**Finding the share of In replaced by Al that gives GaInAs2 (P-4m2) a set mean nearest-neighbour distance**

We calculate the mean nearest-neighbour distance of GaInAs2 (P-4m2) with MACE-MPA-0+D3(BJ) in MACE at several values of the share of In replaced by Al until it equals 2.53 Å within 0.01 Å. Runs can be made at 0, 33.3, 66.7 and 100 % only.

First, at 33.3 %, the result is 2.50 Å. Too low, so a probe at 66.7 % follows and gives 2.47 Å. Reversing direction, the run at 0 % gives 2.53 Å. This matches 2.53 Å within the tolerance. The search ends after three runs.